Our target is a density of states near the Fermi level of 0.612 states/eV per atom, with a tolerance of 0.040 states/eV per atom. The candidates are 13 films with (110) faces. We compute their densities of states near the Fermi level one by one with PBE in CP2K 2026.2.

For each candidate, the mean nearest-neighbour distance is known from earlier work. We list them here.

```
candidate     crystal structure                    film  mean nearest-neighbour distance (Å)
LaPtGe(110)              I4_1md                   7.6 Å                               2.6876
NbC(110)            zinc blende                  10.2 Å                               2.0572
WGe2(110)                I4/mmm                   7.0 Å                               2.5970
Ti2N(110)              I4_1/amd                   7.3 Å                               2.0075
Al4Ni(110)                 I4/m                  17.3 Å                               2.5527
Ti2HgSn(110)                  –  7 Å, Hg at the surface                               2.8769
LiPd(110)             CsCl type                   8.3 Å                               2.5742
Ta(110)                     bcc                   9.4 Å                               2.7819
WO2(110)               P4_2/mnm                  14.0 Å                               1.9613
ZrN(110)              rock salt                   8.1 Å                               2.1978
AlNi2Cu(110)                  –  8 Å, Cu at the surface                               2.4284
HfTiN2(110)              P4/mmm                   6.6 Å                               2.1372
Pd(110)                     fcc                   7.0 Å                               2.7238
```

For films with (110) faces, earlier results link the mean nearest-neighbour distance to the density of states near the Fermi level. A larger mean nearest-neighbour distance mostly comes with a higher density of states near the Fermi level. The search follows this trend.

1. The search begins with HfTiN2(110), which gives 0.417 states/eV per atom.
2. That value is too low. A larger mean nearest-neighbour distance should help, so we try ZrN(110) (2.1978 Å). The result is 0.547 states/eV per atom.
3. We are below the target. We therefore move to a larger mean nearest-neighbour distance. The candidate AlNi2Cu(110) has 2.4284 Å and gives 0.521 states/eV per atom.
4. The rule of thumb fails for AlNi2Cu(110). Its result lies further from the target. The mean nearest-neighbour distance is only a rough guide, and we continue. We are below the target. We therefore move to a larger mean nearest-neighbour distance. The candidate Al4Ni(110) has 2.5527 Å and gives 0.489 states/eV per atom.
5. With Al4Ni(110), the search took a step backwards. The mean nearest-neighbour distance is evidently not the only influence. We keep searching. We are below the target. We therefore move to a larger mean nearest-neighbour distance. The candidate WGe2(110) has 2.5970 Å and gives 0.602 states/eV per atom.

The tolerance is met. We have found the crystal after five runs.